The biaxial strain in the (111) plane needed for a set mean nearest-neighbour distance of OsSi (P2_13)

At which biaxial strain in the (111) plane does the mean nearest-neighbour distance of OsSi (P2_13) reach 2.379 Å, within 0.001 Å? Answered by PBE calculations in CP2K. Choice of setting is restricted to -2, -1, 0, +1 and +2 %.

Beginning at 0 %: 2.387 Å. Value too high. Because stretching a crystal usually moves its atoms apart, the search moves to -2 %. Result: 2.379 Å. The target of 2.379 Å is met within tolerance, so the search stops here.